# Tuning the in-plane stress of Li2W2O7 (P-1) by biaxial strain in the (001) plane

We search for the biaxial strain in the (001) plane that brings the in-plane stress of Li2W2O7 (P-1) to 1.9 GPa, with a tolerance of 0.2 GPa. Each run uses PET-OMat-S in UPET 0.3.1. The choice of settings is limited to -2, -1, +1 and +2 %.

The search begins at -1 %, with a result of -1.3 GPa. The value so far is too low. Since more stretching needs more tensile stress, the next run uses +1 %. It gives 1.2 GPa. From the last two runs, a linear estimate gives roughly +1.6 %. The nearest setting is +2 %, with a result of 2.3 GPa. Between the neighbouring settings +1 % and +2 % the result passes the target of 1.9 GPa, yet neither falls within the tolerance. The closer one is +2 %, at 2.3 GPa. By linear interpolation the target would be reached at about +1.6 %.